## Determination of the biaxial strain in the (001) plane at which KMnF3 (cubic perovskite) attains a given strain normal to the plane

For KMnF3 (cubic perovskite), the strain normal to the plane depends on the biaxial strain in the (001) plane. The aim is to find the setting that gives 0.76 % within a tolerance of 0.10 %, and PBEsol calculations in GPAW are used for this. Calculations can be carried out at the following settings only: -2, -1, +1 and +2 %.

At -2 %, the calculation yields 1.50 %. The next setting is fixed by the observation that a crystal that is stretched in a plane usually gets thinner across it. As the present value is too high, the run is made at +1 %. It gives -0.68 %.

Drawing a straight line through the two most recent results places the target at about -1.0 %. The calculation is carried out at -1 %, the setting closest to this, giving 0.73 %. Since this lies within the tolerance, no further run is needed.